This entry searches for the strain along [110] under uniaxial stress at which NaAu2 (cubic Laves) has a volume per atom of 20.259 Å³, within 0.010 Å³. All runs use PBEsol in SIESTA. Runs are available only at -1.5, -0.75, 0, +0.75 and +1.5 %.

First run: 0 %, giving 20.201 Å³. So far the value is too low. The search moves to +0.75 % because stretching a crystal usually gives it more volume. Result: 20.259 Å³. That is close enough to 20.259 Å³. Search done after two runs.